How we picked a crystal by its band gap from crystals that contain tellurium

Here the task was to find, among 10 crystals that contain tellurium, a crystal with a band gap of 2.37 eV (tolerance 0.06 eV). We worked through them one by one with DD-r2SCANH calculations in VASP. Before any of this, the crystal structures had been relaxed with HSE06+D3. For every candidate the mean atomic mass was on hand from the start, listed in the table below.

| candidate | mean atomic mass (u) |
|---|---|
| Te2C (P4_2/mnm) | 89.07 |
| Bi2TeSe2 (R-3m) | 140.70 |
| Mg2Al2Te2S3 (P-3m1) | 50.44 |
| TeH5C5N3 (P-1) | 16.77 |
| Te2C (rutile) | 89.07 |
| Mg2In2Te2S3 (P-3m1) | 69.96 |
| Bi2Te2Se (R-3m) | 150.43 |
| Mg2Ga2Te2S3 (P-3m1) | 59.94 |
| Te2C (Pnma) | 89.07 |
| Te2C (Pa-3) | 89.07 |

We relied on a trend from earlier results for crystals that contain tellurium: a higher mean atomic mass mostly came with a smaller band gap. The first candidate was Te2C (Pnma), and its band gap came out as 2.02 eV. The value was too low. Next came Mg2In2Te2S3, a crystal with a lower mean atomic mass (69.96 u), and it gave 2.29 eV. A straight line through the last two results put the target at a mean atomic mass of about 64.30 u. Of the crystals left, Mg2Ga2Te2S3 came nearest, with 59.94 u, and it gave 2.36 eV. This was the crystal we wanted, so we stopped there.